Share of Se replaced by S required for a given volume per atom of SnSe (rock salt)

At which share of Se replaced by S does the volume per atom of SnSe (rock salt) equal 26.2 Å³, within 0.1 Å³? PBEsol calculations in VASP 6.6.1 are used to answer this. Runs are available at 0, 25, 50, 75 and 100 % and at no intermediate or further settings.

Starting at 75 %, the calculated value is 24.3 Å³. The result is too low. A second run at 25 % is needed to see the direction of the change and gives 25.6 Å³. A straight line through the last two runs reaches the target at about 2 %. The nearest available setting is 0 %, which gives 26.2 Å³. This is sufficiently close to the target of 26.2 Å³, so the search ends after three runs.